# Target mean nearest-neighbour distance of NbVP2 (Imm2): search over biaxial strain in the (001) plane

Which biaxial strain in the (001) plane gives NbVP2 (Imm2) a mean nearest-neighbour distance of 2.4055 Å, within 0.0020 Å? This is determined with PBE in GPAW. Runs are possible only at the following settings: -4.5, -3, -1.5 and 0 %.

The first run, at 0 %, gives 2.4498 Å. The value so far is too high. Since stretching a crystal usually moves its atoms apart, the next run uses -3 %, which gives 2.4193 Å. By a straight line through the last two runs, the target lies near -4.4 %. At -4.5 %, the nearest available setting, the result is 2.4061 Å. The result is within the tolerance, and the search stops.